This part records a search among 10 crystals that contain tellurium for a volume per atom of 27.6 Å³, within 0.4 Å³. Each candidate was calculated on its own with MACE-MPA-0 in MACE. The mean atomic mass of each candidate was already known. I list it below.

```
candidate         mean atomic mass (u)
Ag6TeSe5 (P3m1)                     97
MgNiTe2 (P-4m2)                     85
NbAg3Te3Se (R3m)                   110
MgZn3Te4 (Pmm2)                     91
Ni2RhTe4 (C2/m)                    104
InTe (rock salt)                   121
Ge2BiSb3Te8 (Pm)                   124
TiTeO4 (Cmmm)                       40
Ca2TeS (R-3m)                       60
Sn5Te2Se3 (R-3m)                   109
```

For crystals that contain tellurium, the earlier data suggest a pattern: the mean atomic mass and the volume per atom mostly rise together. So when I needed a larger volume per atom, I looked at candidates with a higher mean atomic mass.

First I calculated MgZn3Te4 and got 31.0 Å³.

The value lies above the target, so I went on to MgNiTe2, whose mean atomic mass is lower (85 u). It gave 28.9 Å³.

Since the result was too high, the next candidate needed a lower mean atomic mass. I chose Ca2TeS, with 60 u, and got 27.8 Å³.

Since this result is within the tolerance, I stopped here. This is the crystal the search was for.